Finding a crystal with a set formation energy among crystals that contain tellurium

For 10 crystals that contain tellurium, PET-OMAD-S+D3(BJ) calculations in UPET 0.3.1 determine the formation energy one crystal at a time until one matches -0.44 eV/atom within 0.01 eV/atom.

From earlier calculations, the mean nearest-neighbour distance of every candidate is known:

```
candidate           mean nearest-neighbour distance (Å)
Sb2TeSe2 (R3m)                                    2.879
NaAsTeSe (P3m1)                                   2.625
Cd3Te2Se (P6_3mc)                                 2.691
BiSb3Te6 (R3m)                                    3.013
Zn5CdTe3Se3 (P3m1)                                2.494
WMoTeSe3 (Pmn2_1)                                 2.537
ZnCd3Te2Se2 (Pm)                                  2.561
Bi4Sb4Te6SeS5 (Pm)                                2.889
Zn3Te2S (P3m1)                                    2.446
MgZn2CdTe4 (Pm)                                   2.642
```

In earlier results, crystals that contain tellurium whose mean nearest-neighbour distance is larger mostly show a formation energy that is higher. The choice of candidates relies on this.

For BiSb3Te6, the first candidate, the calculation yields -0.15 eV/atom. The result exceeds the target. We pick ZnCd3Te2Se2, with a smaller mean nearest-neighbour distance of 2.561 Å, and obtain -0.38 eV/atom. To bring the value down, the next candidate is Zn5CdTe3Se3, with a smaller mean nearest-neighbour distance of 2.494 Å. It gives -0.40 eV/atom. That is too high, so the next candidate has a smaller mean nearest-neighbour distance: Zn3Te2S, at 2.446 Å. It gives -0.44 eV/atom. After four runs, Zn3Te2S reaches -0.44 eV/atom, within the tolerance.